Problem: at which biaxial strain in the (110) plane does the in-plane stress of Rb4VS4 (P-43m) reach -0.18 GPa, within 0.04 GPa? I answer this with MACE-MPA-0 calculations in MACE. I can only carry out calculations at -2, -1, +1 and +2 % and at no other setting.

My first calculation is at +2 %, and the result is 0.30 GPa. -1 % is the next setting I try, because the value is too high and more stretching needs more tensile stress. It yields -0.17 GPa. That is within tolerance: -1 % gives -0.17 GPa. I made two runs to get here.